The strain along [010] under uniaxial stress at which the transverse strain of Cu2Ag10Sn3Sb (Pm) equals -0.6 % within 0.1 % is sought. Calculations are carried out with MACE-MPA-0 in MACE. The available settings are limited to -1.6, -0.8, +0.8 and +1.6 %, and no runs are possible at other values.

A first calculation at -0.8 % yields 0.3 %. Because a crystal that is stretched in one direction usually shrinks across it and the current value is too high, +1.6 % is chosen for the next run. It yields -0.6 %. With this result inside the tolerance, the search is complete after two runs.